# Tuning the density of Ti (P6/mmm) by strain along [0001] under uniaxial stress

This exercise finds the strain along [0001] under uniaxial stress giving Ti (P6/mmm) a density of 4.803 g/cm³, within 0.004 g/cm³. All runs are PBEsol calculations in the unnamed plane-wave code. The calculations can be set up for the following settings and no others: -1.5, -0.75, 0, +0.75 and +1.5 %.

The search begins at +1.5 %, with a result of 4.783 g/cm³.

The value so far is too low. Since stretching a crystal usually lowers its density, the next run uses 0 %. It gives 4.826 g/cm³.

The last two runs define a line that meets the target near +0.80 %. Running at +0.75 %, the nearest setting, gives 4.804 g/cm³.

The deviation from the target of 4.803 g/cm³ is within the tolerance, so no further runs are needed.